## A target ionisation energy among films with (110) faces

Problem: which of 12 films with (110) faces has an ionisation energy of 7.4 eV, within 0.1 eV? The ionisation energy is calculated with LDA in VASP 6.6.1, one candidate at a time. The structures used here are those relaxed with r2SCAN.

From earlier calculations, the band gap of every candidate is known. The values are:

```
candidate          crystal structure    film  band gap (eV)
AlGa2As3(110)                 Cmc2_1  11.8 Å            1.2
Ba2MgSO6(110)                  Fm-3m  11.0 Å            1.2
ThSiO4(110)                 I4_1/amd  12.6 Å            4.2
Li2VO2F(110)                    C2/m   7.9 Å            0.4
ZnCu2GeSe2S2(110)             Pmn2_1  10.0 Å            0.9
SiGeO4(110)                   C222_1  15.0 Å            4.2
SrF2(110)                   fluorite  16.3 Å            5.6
BAs(110)                 zinc blende   8.4 Å            0.4
MgZnO2(110)                   P4/mmm  17.0 Å            1.4
BSbO4(110)                  I4_1/amd   6.7 Å            1.5
GaAs(110)                zinc blende  16.0 Å            0.8
SnSiO4(110)                   C222_1  15.4 Å            2.6
```

For films with (110) faces, earlier results indicate that the ionisation energy is mostly higher where the band gap is larger. The choice of candidates follows this trend. MgZnO2(110) is calculated first and gives 4.9 eV. Too low. Next is a crystal with a larger band gap, namely ThSiO4(110) (4.2 eV), which gives 7.3 eV. This is the crystal that was looked for. The search took two runs.